### Finding the biaxial strain in the (100) plane at which Hf4Se7S (Cm) reaches a target band gap

The task is to tune the biaxial strain in the (100) plane for Hf4Se7S (Cm) until its band gap is 0.35 eV, give or take 0.02 eV. Each run is a PBE+D3(BJ) calculation in VASP. The available settings are -2.4, 0, +1.2 and +2.4 %. No other values can be run.

First run: 0 %. Result: 0.29 eV. This is too low. One run does not show which way to go. So a second run is made at -2.4 %. It gives 0.00 eV. Wrong direction. Next run: +1.2 %, on the other side. Result: 0.35 eV. This meets the target of 0.35 eV. The search took three runs.